# Finding the shear strain between [001] and [110] that gives Ir (fcc) the wanted mean nearest-neighbour distance

Using SevenNet with SevenNet-l3i5, I searched for the shear strain between [001] and [110] at which the mean nearest-neighbour distance of Ir (fcc) comes to 2.725 Å, within 0.003 Å. The settings we could run are 0, +1.8, +3.6 and +5.4 %. Nothing in between was computed.

Starting point 0 %, result 2.741 Å. First run: an extreme setting, and the value is too high. There is nothing further out in that direction, so the search moves the other way. +1.8 % gives 2.723 Å. Close enough to the target of 2.725 Å. Done after two runs.